The question is which of 14 crystals that contain cadmium has an effective electron mass of 0.158 mₑ, to within 0.030 mₑ. Candidates are calculated one after the other with PBE in CP2K. The starting point is the band gap of each candidate, taken from earlier calculations. The table lists them.

| candidate | structure | band gap (eV) |
|---|---|---|
| HfCd2SnO6 | R3 | 1.8 |
| CdSnF6 | R-3 | 3.8 |
| Zn4CdTe2Se2S | Cm | 0.7 |
| Mg2Zn3CdO6 | Cm | 1.1 |
| GaCd2CuS4 | I-42m | 0.4 |
| MgZn2Cd2O5 | R3m | 0.3 |
| Zn3Cd5SeS7 | P3m1 | 0.6 |
| ZnCdW2O8 | P2 | 3.0 |
| Ca2MgCdF8 | Pmm2 | 4.7 |
| MgZn4CdO6 | C2 | 0.7 |
| Ba3Ta2CdO9 | P-3m1 | 3.5 |
| Li6CdCl8 | Fm-3m | 4.2 |
| ZnCd7Se8 | P3m1 | 0.5 |
| Sc2CdO4 | spinel | 2.7 |

For crystals that contain cadmium, those with a larger band gap have mostly shown a larger effective electron mass in earlier results. The choice of the next candidate follows this pattern.

1. The first candidate is Mg2Zn3CdO6. Its effective electron mass comes out as 0.196 mₑ.
2. Since the result is too high, a candidate with a smaller band gap is chosen. MgZn4CdO6 has a band gap of 0.7 eV and gives 0.138 mₑ.

This crystal meets the target of 0.158 mₑ within the tolerance. Two runs were needed in total.